## Finding the pressure at which ZrHfC2O8 (I-4m2) attains a chosen lattice parameter c

The aim here is to find at which pressure the lattice parameter c of ZrHfC2O8 (I-4m2) comes to 5.4198 Å, within 0.0009 Å. I answer this with PBEsol calculations in GPAW. Calculations can be carried out only at the following settings: 0, 1.5, 3 and 6 GPa.

I started the search at 0 GPa, which gave 5.4376 Å. Given that pressure usually shortens the lattice parameters, and that the value so far was too high, the appropriate next setting was 3 GPa. At this setting I found 5.4286 Å. A straight line through the last two runs reaches the target at about 5.9 GPa. The nearest available setting is 6 GPa, which gave 5.4193 Å. This lies within the tolerance around the target of 5.4198 Å, so I ended the search after three runs.